**Screening crystals of three elements for their formation energy**

The task here is to find, among 10 crystals of three elements, a crystal whose formation energy is -0.6867 eV/atom within 0.0700 eV/atom. Each candidate is calculated in turn with PBEsol in VASP.

The table below lists the mean nearest-neighbour distance of each candidate, as known from earlier calculations.

| candidate | mean nearest-neighbour distance (Å) |
|---|---|
| SrHgO2 (Pnma) | 2.29 |
| ZnCd6S7 (Cm) | 2.47 |
| NaLi3O2 (Pn-3m) | 2.13 |
| Al6AsP5 (C222) | 2.38 |
| Ge3Sn2S5 (C2/m) | 2.66 |
| MgHg3O4 (P-4m2) | 2.16 |
| TiFe2C (Heusler) | 2.31 |
| GaIn2Sb3 (Cc) | 2.71 |
| KHgAs (P6_3mc) | 2.86 |
| Fe6AgSn4 (R-3m) | 2.54 |

Earlier results for crystals of three elements show that those with a larger mean nearest-neighbour distance mostly have a higher formation energy. We use this to guide the choice among the candidates.

1. The first candidate is KHgAs. Its formation energy is -0.2931 eV/atom.
2. We are above the target, so a crystal with a smaller mean nearest-neighbour distance comes next. For GaIn2Sb3, with 2.71 Å, the value is -0.0838 eV/atom.
3. For GaIn2Sb3 the value has moved the wrong way, although the mean nearest-neighbour distance suggested otherwise. This is a reminder that the mean nearest-neighbour distance is only a rough guide, and the search continues. To bring the value down, the next candidate is ZnCd6S7, with a smaller mean nearest-neighbour distance, namely 2.47 Å. Its result is -0.6399 eV/atom.

This value lies within the tolerance of the target, so this crystal is the one we were looking for.